For BaSrTi2O6 (P4mm), we search for the biaxial strain in the (001) plane that gives a density of 5.582 g/cm³ within 0.007 g/cm³. The runs use PET-MAD-S 1.6 in UPET. Calculations are available only at -0.8, 0, +0.8 and +1.6 %.

At +0.8 %, the result is 5.522 g/cm³. The current result is too low. It is known that stretching a crystal usually lowers its density. The search therefore moves to 0 %, which gives 5.567 g/cm³. The direction is right. The step was not large enough, so we continue to -0.8 %. It gives 5.604 g/cm³. Between the neighbouring settings -0.8 % and 0 %, the result passes through the target of 5.582 g/cm³. Neither setting is within the tolerance. The nearest result is 5.567 g/cm³ at 0 %. By linear interpolation, the target would be reached at about -0.32 %.

Below, the runs appear in the order in which they were carried out.

```
strain (%)  density (g/cm³)
0.8                   5.522
0                     5.567
-0.8                  5.604
```